# Matching a wanted minimum direct gap within a set of crystals of space group P-4m2

Using GPAW 26.7.0 with TASK, we calculate the minimum direct gap of 13 crystals of space group P-4m2 one at a time, until one reaches 3.95 eV within 0.10 eV. The crystal structures used here had been relaxed beforehand with PBE. We already know the mean atomic mass of each crystal, and the table gives these values.

```
candidate,mean atomic mass (u)
ZnCdSe2,83.93
Zr2HfSiO8,43.08
Cd2TeS,96.12
GaAlSb2,85.06
GaAlN2,31.18
ZnCdO2,52.45
Ga2SbAs,84.03
Mg2TeS,52.07
Be2TeS,44.42
GaAlP2,39.66
GaAlAs2,61.64
SiGe3,61.49
ScNbO4,33.64
```

To choose among the candidates, we use a trend seen in earlier results for crystals of space group P-4m2: those with a higher mean atomic mass mostly show a smaller minimum direct gap. The calculation for Ga2SbAs comes first and gives 0.49 eV. We are below the target, and a crystal with a lower mean atomic mass comes next: GaAlN2, at 31.18 u. Its result is 3.94 eV. With 3.94 eV, GaAlN2 meets the target of 3.95 eV. In total, two runs were needed.